**Screening crystals that contain gallium for a chosen band gap**

Question: which of the 11 crystals that contain gallium has a band gap of 2.11 eV, within 0.09 eV? I calculate the band gap with PBE in FLEUR, one candidate at a time.

The mean atomic mass of each candidate, known before the search:

\begin{tabular}{lr}
\hline
candidate & mean atomic mass (u) \\
\hline
Al3GaSb4 (P-43m) & 79.7 \\
AlGa5N6 (P31m) & 38.3 \\
AlGa2InAs2P2 (Pm) & 61.6 \\
TiGa2 (P6/mmm) & 62.4 \\
Ga3AlN4 (Cm) & 36.5 \\
Ga2Pt3Sn2 (Cm) & 137.4 \\
Sc5GaN6 (P2/m) & 31.5 \\
KGaF4 (I-4m2) & 30.8 \\
YGa4N5 (Immm) & 43.8 \\
MnAlGa2 (Heusler) & 55.3 \\
GaInN2 (Cm) & 53.1 \\
\hline
\end{tabular}

In earlier results for crystals that contain gallium, mean atomic masses and band gaps mostly move in opposite directions, a higher mean atomic mass with a smaller band gap. That guides which candidate I try.

First candidate: Ga3AlN4. Its band gap comes out as 2.24 eV.

Since the value is too high, I pick AlGa5N6, whose mean atomic mass is higher at 38.3 u. Result: 2.10 eV.

That is the one. I stop here.